Here 12 crystals of space group Immm are searched for a formation energy of -1.2256 eV/atom, within 0.1000 eV/atom. MACE-MPA-0 runs in MACE take them one after another. Below, the mean nearest-neighbour distance of each candidate, taken from earlier calculations.

```
candidate  mean nearest-neighbour distance (Å)
Zr3SnO8                                  2.113
TaNbS5                                   2.396
Ti3SnO8                                  1.975
Th2MnN3                                  2.150
In3Pd                                    2.852
Sc2InN3                                  2.246
InSbSe3                                  2.872
Sb2Te3                                   3.074
Hf3SnO8                                  2.096
Co2IrSi6                                 2.343
GePb2Se2S                                2.900
Mn2Co3                                   2.494
```

Among crystals of space group Immm, those with a larger mean nearest-neighbour distance mostly have a higher formation energy, according to earlier results. The choice follows that. First up: In3Pd. Result: -0.2493 eV/atom. Too high. A crystal with a smaller mean nearest-neighbour distance comes next: Mn2Co3, at 2.494 Å. It gives 0.0385 eV/atom. The result for Mn2Co3 moved away from the target, against the rule of thumb. Mean nearest-neighbour distance is not all that counts. To bring the value down, the next candidate has a smaller mean nearest-neighbour distance: Zr3SnO8 (2.113 Å). It returns -3.0408 eV/atom. A straight line through the last two results puts the target at a mean nearest-neighbour distance of about 2.338 Å. Closest among those left is Co2IrSi6 (2.343 Å), which gives -0.4818 eV/atom. Joining the last two results by a straight line points to a mean nearest-neighbour distance of roughly 2.276 Å. Sc2InN3 lies nearest with 2.246 Å and yields -1.1994 eV/atom. The search ends here, after five runs. This crystal is the one sought.